**On the biaxial strain in the (0001) plane required for a prescribed volume per atom of Al2Ga3InN6 (P3m1)**

The aim is to identify the biaxial strain in the (0001) plane for which Al2Ga3InN6 (P3m1) exhibits a volume per atom of 11.564 Å³ within 0.020 Å³. The calculations employ PBEsol as implemented in VASP 6.6.1. The available runs are restricted to settings of -2.25, -1.5, -0.75 and 0 %.

The search starts at 0 % and returns 11.707 Å³. The current value is too high. As stretching a crystal usually gives it more volume, the appropriate next setting is -0.75 %, for which the calculation returned 11.578 Å³. This falls within the tolerance, and the search is accordingly concluded.